A search was made for the biaxial strain in the (10-10) plane at which the mean nearest-neighbour distance of ScFe2 (P6_3/mmc) equals 2.5260 Å to within 0.0030 Å, using PET-OMat-S as implemented in UPET. Calculations are available only at -3, -2, -1 and 0 %, so the search is confined to these settings.

The value obtained at -2 %, the starting point, is 2.5478 Å.

It is known that stretching a crystal usually moves its atoms apart. As the result so far was too high, the search continued with -3 %, yielding 2.5243 Å. This is close enough to the target of 2.5260 Å, and the search ended after two runs.